Which pressure gives ScTaO4 (P-4m2) the minimum direct gap we want?

I want the minimum direct gap of ScTaO4 (P-4m2) to come to 3.79 eV, within 0.01 eV, and I search for the pressure that achieves this with LAK calculations in VASP. All calculations start from structures relaxed with another method, LDA. You can choose among 0, 2.5, 5, 7.5 and 10 GPa, since these are the settings at which runs can be done.

At 5 GPa, the first result is 3.81 eV. This is too high, and one run does not tell me which way to go. So I make a second run at 7.5 GPa, which gives 3.84 eV.

By a straight line through the two most recent points, the target lies at about 3.3 GPa. At 2.5 GPa, the closest setting I can use, I get 3.79 eV. This is within the tolerance of the target, so I stop here after three runs.

For reference, I collect every run from the steps above in the following table, in the order in which they were made.

| pressure (GPa) | minimum direct gap (eV) |
|---|---|
| 5 | 3.81 |
| 7.5 | 3.84 |
| 2.5 | 3.79 |